The biaxial strain in the (0001) plane is to be found at which MgZnSe2 (R3m) has a volume per atom of 23.96 Å³, within 0.03 Å³. Calculations are done with LDA in VASP. No settings other than -0.75, 0, +0.75 and +1.5 % are available for runs.

The search begins at -0.75 %, which gives 23.28 Å³. So far the result is too low. It is known that stretching a crystal usually gives it more volume. The next setting was therefore 0 %, which gave 23.50 Å³. A linear estimate from the last two runs puts the target near +1.57 %. The closest setting available is +1.5 %, which gives 23.94 Å³. This is within the tolerance of the target, and the search ends.